Task: find the pressure that brings the density of CuAu2Sn (Heusler) to 13.63 g/cm³ (tolerance 0.04 g/cm³). Method: PET-OMat-S, program: UPET. The calculations are restricted to the settings 0, 2, 4 and 6 GPa.

At 0 GPa, the first run yields 13.10 g/cm³. The current result is too low. It is known that pressure raises the density. The search therefore moves to 2 GPa, which yields 13.37 g/cm³.

Fitting a straight line to the last two runs gives roughly 3.9 GPa. The closest setting is 4 GPa, where the value is 13.62 g/cm³. This meets the target 13.63 g/cm³ within the tolerance. The search ends, having taken three runs.